To find which of 10 crystals of space group R-3m has a maximum zone-centre phonon frequency without LO shift of 287 cm⁻¹ within 20 cm⁻¹, we run PBE+D3(BJ) calculations in SIESTA, one candidate at a time. The candidates and their known mean atomic mass are as follows.

<table>
<tr><th>candidate</th><th>mean atomic mass (u)</th></tr>
<tr><td>ZnSiN2</td><td>30</td></tr>
<tr><td>RbLaCl4</td><td>61</td></tr>
<tr><td>ZnGeN2</td><td>42</td></tr>
<tr><td>Sb2Te2Se</td><td>116</td></tr>
<tr><td>CaPbF4</td><td>54</td></tr>
<tr><td>LiAgCl2</td><td>46</td></tr>
<tr><td>MgCl2</td><td>32</td></tr>
<tr><td>ZnSnN2</td><td>53</td></tr>
<tr><td>CaGa2As2</td><td>66</td></tr>
<tr><td>MgGeN2</td><td>31</td></tr>
</table>

Earlier results for crystals of space group R-3m show that those with a higher mean atomic mass mostly have a lower maximum zone-centre phonon frequency without LO shift, which helps guide the choice here.

First up is ZnSnN2, which gives 540 cm⁻¹. Too high, so a higher mean atomic mass is called for. The next choice is CaGa2As2, at 66 u, and it yields 281 cm⁻¹. This is the crystal we were looking for, so the search stops here.